# HfTiAs2Br2 (single layer) and biaxial strain in its plane: a step-by-step search for a wanted band gap

Here we search for the biaxial strain in its plane that brings the band gap of HfTiAs2Br2 (single layer) to 1.50 eV, to within 0.01 eV. Each trial is a calculation with PBE in GPAW 26.7.0. Only 0, +1, +2 and +4 % are available as settings for the runs, and any answer must be chosen from among them.

We begin with a first run at +1 %, which gives 1.36 eV.

The value is below the target. Since one run does not show the direction, we try +2 % next and get 1.42 eV.

The last two runs define a straight line that crosses the target at around +3.3 %. At +4 %, the closest setting to that, the result is 1.50 eV.

This is close enough to 1.50 eV to count as a match, so no further runs are needed. In total we made three runs.